### On the share of Cs replaced by Rb required for a given volume per atom of Cs4Au7Sn2 (R-3m)

For Cs4Au7Sn2 (R-3m), the share of Cs replaced by Rb is sought at which the volume per atom equals 31.65 Å³ within a tolerance of 0.06 Å³. The calculations are done with r2SCAN in VASP 6.6.1. The settings for which runs can be made are limited to 0, 25, 50, 75 and 100 %. Values between or beyond these cannot be calculated.

A first run is made at 100 %. It gives 30.49 Å³. The first run, at the extreme setting, gave a value that was too low, which leaves only one direction open. The run at 75 % comes next and yields 30.80 Å³. A straight line through the last two runs reaches the target at about 6 %. The nearest available setting is 0 %, which gives 31.66 Å³. This lies within the tolerance of the target value, and no further runs are needed.